We seek, among 12 crystals of space group P3m1, one with a Fermi velocity of 5.310 ×10⁵ m/s (tolerance 0.100 ×10⁵ m/s). Candidates are calculated one by one with PBE in Quantum ESPRESSO. Structural relaxation had been carried out beforehand with PBEsol. Known values of mean atomic mass for the candidates:

\begin{tabular}{lr}
\hline
candidate & mean atomic mass (u) \\
\hline
RhIr2Mo & 146 \\
MnFeNi & 56 \\
TaNbN2 & 75 \\
Ni2SO & 41 \\
MnFe2Co & 56 \\
PtTeSe & 134 \\
CoRh & 81 \\
CoNiCu & 60 \\
Mn2PCl & 44 \\
FeCo2Ni & 58 \\
TaWCN & 98 \\
TaVCN & 64 \\
\hline
\end{tabular}

Among crystals of space group P3m1, a higher mean atomic mass has mostly gone with a higher Fermi velocity in earlier results, and we use this to choose. Candidate 1 is TaVCN, with a Fermi velocity of 3.251 ×10⁵ m/s. The value is too low. Moving to a higher mean atomic mass, PtTeSe (134 u) gives 5.354 ×10⁵ m/s. That matches the target within the tolerance, and the search is complete after two runs.